Search over biaxial strain in the (0001) plane for Si3Ge (R3m). Target minimum direct gap: 0.204 eV ± 0.040 eV. Method PBE, program GPAW. We can compute at 0, +1.5, +3 and +4.5 %, and at no setting in between.

The starting run, at 0 %, yields 1.033 eV. Run one sat at the edge of the available settings and came out too high. With one side left to search, +3 % is next. Result: 0.397 eV. A straight line through the last two runs reaches the target near +3.9 %. Nearest available setting +4.5 % gives 0.202 eV. This is within tolerance of the target, so the search ends.